### Choosing the biaxial strain in the (110) plane that gives YInF6 (P4/mmm) its target strain normal to the plane

Which biaxial strain in the (110) plane gives YInF6 (P4/mmm) a strain normal to the plane of 1.05 %, within 0.10 %? Runs with PET-MAD-S 1.6 in UPET settle this. We may carry out runs at -1.5, -0.75, +0.75 and +1.5 % and at no intermediate or additional settings.

Run 1 at +1.5 %: −1.41 %. So far the result is too low, and a crystal that is stretched in a plane usually gets thinner across it. This points to −0.75 %, where we obtain 0.72 %.

The last step went the right way but not far enough, so we go on to −1.5 %. It gives 1.44 %. No setting meets the tolerance. The neighbouring settings −1.5 % and −0.75 % give results either side of the target of 1.05 %, but neither lies close enough. The nearer is −0.75 %, with 0.72 %, and a straight line between the two results reaches 1.05 % at about −1.09 %.